Finding the pressure that gives Rb2O (antifluorite) a chosen change in volume per atom

The question for Rb2O (antifluorite) is at which pressure its change in volume per atom reaches −1.83 %, within 0.20 %. We answer it with HSE06 calculations in the unnamed code. Runs exist for 0.5, 1, 1.5 and 2 GPa and for no other settings, so the question has to be answered on this grid.

A first calculation at 1 GPa yields −3.42 %. That is too low, and a single run does not show which way to move, so a second run follows at 0.5 GPa. It gives −1.79 %. With this value inside the tolerance, the search is complete after two runs. Interpolating between the calculated points gives about 0.512 GPa as the setting for exactly −1.83 %.